Using FLEUR MaX-R8.1 with PBE, we go through 9 crystals of space group R32, one at a time, to find a band gap of 2.3 eV within 0.1 eV. Structural relaxation was done in a separate step with PBEsol, ahead of these calculations.

The table below gives the known mean atomic mass of each candidate.

\begin{tabular}{lr}
\hline
candidate & mean atomic mass (u) \\
\hline
W3P2C & 104.25 \\
YSc2InO6 & 38.96 \\
AlInSe3 & 75.74 \\
Ni3S2 & 48.04 \\
In5Sn & 115.47 \\
AlInO3 & 37.96 \\
Ta2NbC3 & 81.81 \\
AlInS3 & 47.60 \\
Lu2YScO6 & 57.98 \\
\hline
\end{tabular}

For crystals of space group R32, earlier results suggest a simple guide: a higher mean atomic mass usually comes with a smaller band gap. For Ta2NbC3, the first candidate, we obtain 0.0 eV. That is too low, so the next candidate should have a lower mean atomic mass: AlInO3, with 37.96 u. It gives 2.6 eV. Linear estimate from the last two results: a mean atomic mass of about 43.02 u. The nearest remaining candidate is YSc2InO6, with 38.96 u, and it gives 2.3 eV. This is close enough, so the search ends with this crystal after three runs.